To find the biaxial strain in the (0001) plane at which the strain normal to the plane of WMoTe4 (P-3m1) is -0.46 %, within 0.08 %, I ran a series of calculations with rev-vdW-DF2 in VASP. I should add that I can only run the calculations at -1.6, -0.8, +0.8 and +1.6 % and at nothing in between.

The first run, at -1.6 %, gave 0.82 %. Since the value was too high and a crystal that is stretched in a plane usually gets thinner across it, the sensible next step was -0.8 %. It gave 0.39 %.

A straight line through the last two runs reaches the target at about +0.78 %, and the nearest setting available is +0.8 %, which gave -0.41 %. Since this lies within the tolerance, the search was complete after three runs.